A search over crystals of space group P3m1 that contain tellurium for a given Fermi velocity

Which of these 14 crystals of space group P3m1 that contain tellurium has a Fermi velocity of 4.31 ×10⁵ m/s, within 0.09 ×10⁵ m/s? To find out, I calculate the Fermi velocity for one candidate at a time with LDA in VASP 6.6.1.

Here is the mean nearest-neighbour distance of each candidate, as known from earlier calculations:

| candidate | mean nearest-neighbour distance (Å) |
|---|---|
| AuBiTe2 | 2.778 |
| InCoTeSe | 2.575 |
| CuSbTe2 | 2.619 |
| AuSbTe2 | 2.748 |
| ZrTeSe | 2.726 |
| HfTeS | 2.619 |
| YCoTeSe | 2.574 |
| PdTeSe | 2.584 |
| PtTeSe | 2.590 |
| ScCoTeSe | 2.522 |
| LiBTe2 | 2.304 |
| LuCoTeSe | 2.555 |
| AlCoTeSe | 2.507 |
| HfTeSe | 2.702 |

For crystals of space group P3m1 that contain tellurium, earlier results suggest that the mean nearest-neighbour distance and the Fermi velocity mostly rise together: a larger mean nearest-neighbour distance tends to mean a higher Fermi velocity. I chose the candidates with this in mind.

Starting with ScCoTeSe, the result was 2.96 ×10⁵ m/s.

That is too low, so the next candidate has a larger mean nearest-neighbour distance: HfTeSe, with 2.702 Å. It gave 4.69 ×10⁵ m/s.

That is too high, so the next candidate has a smaller mean nearest-neighbour distance: CuSbTe2, with 2.619 Å. It gave 4.27 ×10⁵ m/s.

Since that is close enough to 4.31 ×10⁵ m/s, this crystal is the one the search was meant to find, and the search ends after three runs.